This page records a search among 10 crystals of three elements for a minimum direct gap of 4.3 eV, within 0.1 eV. Each candidate is calculated in turn with optB88-vdW in CP2K. For reference, mean nearest-neighbour distance is listed below for all candidates, taken from calculations made earlier.

```
candidate  structure  mean nearest-neighbour distance (Å)
ZrNCl           R-3m                                2.346
Sr3MgO4        Pm-3m                                2.515
HfSnO3           R-3                                2.100
Si5GeN8           Pm                                1.749
Sc2TeSe2         R3m                                2.752
Mg5ZnO6        P-6m2                                2.036
LiYSe2          R-3m                                2.846
NaInO2          R-3m                                2.297
ZrHfO4         P-4m2                                2.070
AlPS4            I-4                                2.112
```

Earlier results for crystals of three elements show that those with a larger mean nearest-neighbour distance mostly have a smaller minimum direct gap. This was used to guide the choice of candidates.

ZrNCl is calculated first, and its minimum direct gap comes out as 2.2 eV.

The value lies below the target, and a candidate with a smaller mean nearest-neighbour distance is taken: Si5GeN8 (1.749 Å), which gives 4.3 eV.

This crystal is therefore the one that was sought, and the search ends after two runs.